## Screening of crystals that contain oxygen for a target mean nearest-neighbour distance

Which of 12 crystals that contain oxygen has a mean nearest-neighbour distance of 1.878 Å, within 0.020 Å? The mean nearest-neighbour distance is calculated with SevenNet-0+D3(BJ) in SevenNet, one candidate at a time. The table lists the known mean atomic mass of every candidate.

```
candidate         structure  mean atomic mass (u)
LuAlO3               I4/mcm                    50
ZrHfO4                   Pc                    56
BaMgTe2O7              Ama2                    48
ZrHfO4                 R-3m                    56
ScAl2GaO6                R3                    26
BaMgS2O7               Ama2                    31
GeO2               I4_1/amd                    35
NaLaO2                 R-3m                    48
PbGeO3     cubic perovskite                    66
V2O5                   Pmmn                    26
BAsO4                   I-4                    25
NaLaZr2O6              Imm2                    44
```

The search is guided by a trend seen in earlier results for crystals that contain oxygen: where the mean atomic mass is higher, the mean nearest-neighbour distance is mostly larger as well.

Starting with ZrHfO4 (Pc), the result is 2.087 Å.

The value is too high. With a lower mean atomic mass of 44 u, NaLaZr2O6 is next and gives 2.158 Å.

The rule of thumb fails for NaLaZr2O6, whose result moved away from the target. The mean atomic mass does not settle the matter alone. Since the value lies above the target, BaMgS2O7 is chosen next for its lower mean atomic mass of 31 u. It yields 1.724 Å.

Drawing a straight line through the last two results gives a mean atomic mass of about 36 u. GeO2, with 35 u, lies nearest and yields 1.891 Å.

The result lies within the tolerance, so this crystal is the one sought. The search took four runs.